At which pressure does the density of K2Te (antifluorite) attain 2.73 g/cm³, within a tolerance of 0.03 g/cm³? This question is addressed by PBE+D4 calculations in CP2K. In the present work, only the settings 0, 1.5, 3 and 4.5 GPa were accessible to calculation.

We begin at 0 GPa, which gives 2.48 g/cm³. The current value is too low. As pressure raises the density, the appropriate next setting is 1.5 GPa, for which the calculation returned 2.73 g/cm³. The result agrees with the target of 2.73 g/cm³ within the tolerance, which concludes the search.